# Finding the biaxial strain in the (001) plane that gives CaSi (Cmcm) a chosen phonon-limited resistivity at 300 K

For CaSi (Cmcm), we searched for the biaxial strain in the (001) plane at which the phonon-limited resistivity at 300 K equals 32.34 μΩ cm to within 0.03 μΩ cm, using PBEsol as implemented in the unnamed plane-wave code. Runs could be performed only at -0.8, 0, +0.8 and +1.6 %.

The search begins at 0 %, with a result of 32.44 μΩ cm. Because the value is too high and one run gives no direction, we made a second run at −0.8 %. This yields 32.28 μΩ cm. The search ends without a setting that satisfies the tolerance. Although the target of 32.34 μΩ cm falls between the results at −0.8 % and 0 %, both miss it by more than the tolerance. The nearer result is that of −0.8 %, at 32.28 μΩ cm, and interpolating linearly gives about −0.50 %.